Our task is to find, among 9 crystals that contain silver, a crystal whose minimum direct gap is 3.48 eV, within 0.10 eV. Each candidate is calculated in turn with HSE06, using the unnamed code.

We start from the mean atomic mass of the candidates, known in advance and given in the following table.

```
candidate    structure  mean atomic mass (u)
InAgS2            R-3m                 71.70
GaAg2BS4           I-4                 53.06
LiAgB2S4           I-4                 33.08
BeAg2SnS4          I-4                 58.96
Ag3AsS4         Pmn2_1                 65.85
CdAgAuSiS4         I-4                 71.70
CuAg2C3S3N3         Cm                 37.79
Ag2SnTe2Se      Cmc2_1                111.44
Zn2AlAgTe4       I-42m                 97.00
```

A useful guide comes from earlier results for crystals that contain silver. Those with a higher mean atomic mass mostly have a smaller minimum direct gap, so we pick candidates with this in mind.

1. The search opens with Zn2AlAgTe4. Its minimum direct gap is 1.98 eV.
2. We fall short of the target, so the next candidate is BeAg2SnS4, with a lower mean atomic mass of 58.96 u. Its result is 2.14 eV.
3. Too low, then, and so the next candidate should have a lower mean atomic mass. We take CuAg2C3S3N3 (37.79 u) and find 3.58 eV.

That is close enough to the target of 3.48 eV, so this crystal is our answer.